The aim is a minimum direct gap of 2.85 eV (within 0.10 eV) among 12 crystals that contain cadmium. PBE calculations in VASP treat one candidate at a time.

From earlier calculations, the volume per atom of every candidate is already known and is given in the following table.

```
candidate	structure	volume per atom (Å³)
MgCd2S3	P3m1	25.05
CsCdBr3	P6_3/mmc	37.30
Zn2CdHgTe4	Cm	32.92
MgZn3CdTe5	R3m	31.84
Li6CdO4	P4_2/nmc	10.11
MgCdPb2O4	Pm	19.67
ZnAl4CdO8	F-43m	10.35
LiCdAsO4	I-4	15.09
Cd5Te3Se2	Cm	33.54
MgCdS2	R-3m	19.37
Mg3Cd3Se2S4	P3m1	25.76
CdHgC2S6	R-3	21.26
```

The choice of candidates relies on a trend from earlier results for crystals that contain cadmium: a larger volume per atom mostly goes with a smaller minimum direct gap.

The calculation for Cd5Te3Se2 comes first and returns 0.39 eV.

A smaller volume per atom is needed, and Li6CdO4 (10.11 Å³) is calculated next, returning 2.76 eV.

Since this agrees with the target of 2.85 eV, the search ends with this crystal.